**TiNiSi2 (P4/mmm): the biaxial strain in the (001) plane that gives a chosen density**

This search looks for the biaxial strain in the (001) plane that gives TiNiSi2 (P4/mmm) a density of 5.13 g/cm³, within 0.01 g/cm³. All runs use PET-OMat-S in UPET. The choice is limited to -3, -1.5, 0, +1.5 and +3 %. Runs at other settings are not possible.

First setting 0 %. The value comes out as 5.27 g/cm³. The value so far is too high. It is known that stretching a crystal usually lowers its density. So the next setting is +1.5 %. It gives 5.20 g/cm³. By a straight line through the last two results, the target lies near +3.0 %. +3 % is the closest setting available. It yields 5.13 g/cm³. The value is within the tolerance. The target was 5.13 g/cm³. Runs made: three runs.

Each run from the steps above is listed here. The order is the order of the runs.

| strain (%) | density (g/cm³) |
|---|---|
| 0 | 5.27 |
| 1.5 | 5.20 |
| 3 | 5.13 |